Picking a crystal by work function from among films with (010) faces

Among 11 films with (010) faces, we are looking for one with a work function of 3.91 eV, within 0.03 eV. We compute the work function for one crystal after another, using PBE in GPAW.

Earlier calculations give us the mean nearest-neighbour distance of every candidate, as listed here:

```
candidate       crystal structure                     film  mean nearest-neighbour distance (Å)
Cu2GeSe3(010)                Imm2                   11.9 Å                                 2.38
TiTaAl3Ag(010)               Amm2                    8.0 Å                                 2.75
TaNbCN(010)                    Cm                    4.5 Å                                 2.10
ZrGa2(010)                   Cmmm                   19.5 Å                                 2.80
Si3Ge5C2(010)                  Cm                    5.5 Å                                 2.09
TaNbP2(010)                    Cm                    6.7 Å                                 2.46
W2Si3Ge(010)                 Amm2                    4.6 Å                                 2.57
Hg(010)                         –  11 Å, Hg at the surface                                 3.35
TiAlAs(010)                  Fdd2                    6.7 Å                                 2.62
TaNb3O8(010)                 Cmmm                    3.5 Å                                 1.97
TaMo(010)                    Cmmm                   14.0 Å                                 2.75
```

Earlier results give a useful rule for films with (010) faces: where the mean nearest-neighbour distance is larger, the work function is mostly smaller. We let this guide the choice.

Our first choice is TiTaAl3Ag(010), and we get 4.05 eV. The result exceeds the target, so a larger mean nearest-neighbour distance is needed. ZrGa2(010) has 2.80 Å and gives 3.91 eV. That settles it: this is the crystal we were looking for, found after two runs.